**Finding a crystal with a given ionisation energy among films with (110) faces**

The question is which of 11 films with (110) faces has an ionisation energy of 5.4 eV, within 0.1 eV. The ionisation energy is calculated for one candidate at a time, with PBE in GPAW. The structures used here were not relaxed with the same method. Their relaxation had been done with PBEsol.

For each candidate, earlier calculations provide the band gap. The table collects these values.

```
candidate      crystal structure             film  band gap (eV)
PbTe(110)              rock salt            9.1 Å          0.918
MgCdS2(110)               P4/mmm           13.3 Å          0.215
CsCl(110)              rock salt           14.6 Å          4.297
InAlN2(110)                I-42d            6.6 Å          1.021
AlSb(110)            zinc blende            4.4 Å          1.429
Li3Sb(110)                 Fm-3m            6.9 Å          0.630
SnSe(110)              rock salt            8.4 Å          0.653
SiC(110)             zinc blende  6.2 Å, H-capped          2.441
PbSnS2(110)               P4/mmm            8.7 Å          0.196
Ga2InAs3(110)             Cmc2_1            4.0 Å          1.932
Cd2As2O7(110)               C2/m            5.5 Å          1.988
```

Among films with (110) faces, a larger band gap mostly goes with a higher ionisation energy. Earlier results show this. We use it to choose the next candidate.

The search begins with AlSb(110), which gives 4.9 eV.

Since the result is too low, the next candidate has a larger band gap. It is Cd2As2O7(110), whose band gap is 1.988 eV. The calculation gives 7.3 eV.

Drawing a straight line through the two latest results gives a band gap of about 1.545 eV. The nearest candidate left is Ga2InAs3(110), with a band gap of 1.932 eV. Its result is 5.4 eV.

This value is close enough to 5.4 eV. The search is complete after three runs.